# Finding the pressure at which Co3IrMo4 (Pmm2) reaches a target lattice parameter a

The question addressed here is which pressure brings the lattice parameter a of Co3IrMo4 (Pmm2) to 4.276 Å, to within 0.002 Å, and it is answered by a series of r2SCAN calculations with VASP. Runs are available at 0, 2, 4 and 6 GPa and at no other setting.

We begin at 0 GPa, where the calculation yields 4.301 Å. As the current result is too high and pressure usually shortens the lattice parameters, the search continues on the side this indicates, with 2 GPa. That run gives 4.291 Å. The change moved the value toward the target without reaching it. The next run is therefore made further on, at 4 GPa, and yields 4.282 Å. Fitting a straight line to the last two results suggests a setting of about 5.3 GPa. The run at 6 GPa, which is closest to this estimate, gives 4.273 Å. The search ends without a setting that satisfies the tolerance. Settings 4 GPa and 6 GPa are neighbours and their results enclose the target of 4.276 Å, yet both miss it by more than allowed. Interpolating linearly between them places the target near 5.3 GPa, while the closest actual result, 4.273 Å, belongs to 6 GPa.